Given 11 crystals of space group I-4m2, we look for one whose formation energy equals -0.830 eV/atom within 0.100 eV/atom, calculating candidates one by one with r2SCAN in the unnamed plane-wave code. Values of volume per atom for the candidates, known from earlier calculations, are given in the table.

| candidate | volume per atom (Å³) |
|---|---|
| Al2CuPSe2 | 21.2 |
| ZrHfTi2N4 | 10.8 |
| Li2LuInO4 | 11.3 |
| GeSb2Te4 | 31.8 |
| Al3Ga5N8 | 11.0 |
| GeSb2Se4 | 26.1 |
| Al3As2P | 22.1 |
| Lu2VAsO8 | 12.7 |
| SrTiNiAs2 | 20.3 |
| AlGa4N5 | 11.2 |
| GeSb2S4 | 23.1 |

Earlier results for crystals of space group I-4m2 show that those with a larger volume per atom mostly have a higher formation energy. This guides the choice of the next candidate.

1. The first candidate is Li2LuInO4. Its formation energy comes out as -2.550 eV/atom.
2. The result is below target, so a larger volume per atom is called for. GeSb2S4 has 23.1 Å³ and comes out at -0.156 eV/atom.
3. Drawing a straight line through the last two points gives a target volume per atom of about 19.8 Å³. The candidate closest to this is SrTiNiAs2, with 20.3 Å³. It yields -1.016 eV/atom.
4. Linear estimate from the last two points: a volume per atom of about 20.9 Å³. The closest remaining candidate is Al2CuPSe2, at 21.2 Å³, which gives -0.744 eV/atom.

This crystal is the one sought, and the search ends.